The aim was a minimum direct gap of 5.238 eV for K4NaCl5 (I4/m), with a tolerance of 0.050 eV, reached by varying the pressure. All runs were done in VASP 6.6.1 at the PBE level. Runs were available for 0, 2, 4 and 8 GPa, and only for these.

Starting at 0 GPa, the calculation returned 4.957 eV.

The value from the first run was too low. That run had used an extreme setting, so all remaining settings lay on one side of it, and 4 GPa came next, giving 5.512 eV.

A linear estimate from the last two runs put the target at about 2.0 GPa. The run was made at 2 GPa, the closest setting available, and gave 5.270 eV.

The search ended here, since the result was within the tolerance.